This report covers a search for the biaxial strain in the (001) plane that gives Ba2ZrPbO6 (I4/m) a band gap of 2.048 eV within 0.010 eV, based on PBEsol calculations in VASP. No settings other than -0.8, 0, +0.8 and +1.6 % can be run.

A first run at 0 % gives a value of 2.188 eV. Too high. With one point the trend is unknown, so +1.6 % is tried next, giving 2.052 eV. That meets the target of 2.048 eV within the set tolerance, so no further runs are needed.